The strain along [010] under uniaxial stress at which PtRu7 (Fmm2) reaches a target mean nearest-neighbour distance

Calculations with r2SCAN in VASP locate the strain along [010] under uniaxial stress at which the mean nearest-neighbour distance of PtRu7 (Fmm2) comes to 2.624 Å, accepting a deviation of 0.003 Å. We compute this quantity only at -2, -1, 0, +1 and +2 %.

The search begins at 0 %, which yields 2.646 Å. With the current value too high, we turn to -2 %, because stretching a crystal usually moves its atoms apart. This run yields 2.618 Å.

We place the next run at -1 %, between -2 % and 0 %, whose results bracket the target, and obtain 2.632 Å. Neither -2 % nor -1 % yields a result within the tolerance, although the target of 2.624 Å lies between them. We report -2 % as the closest, with 2.618 Å, and a straight line through both results meets the target at about -1.6 %.